For CdTe (zinc blende), the question is at which pressure the minimum direct gap reaches 0.79 eV, within 0.02 eV. Calculations with PBEsol in GPAW answer it one run at a time. Only the following settings can be computed: 0, 2, 4 and 8 GPa.

We begin at 0 GPa, which gives 0.68 eV.

The first run already used a setting at one end of the available range, and its result came out too low. That leaves only settings on one side to try, so the next run uses 2 GPa. It gives 0.80 eV.

The value now falls within the accepted range around the target, so the search is complete after two runs.

Interpolated between the runs, the point of exactly 0.79 eV lies near 1.83 GPa.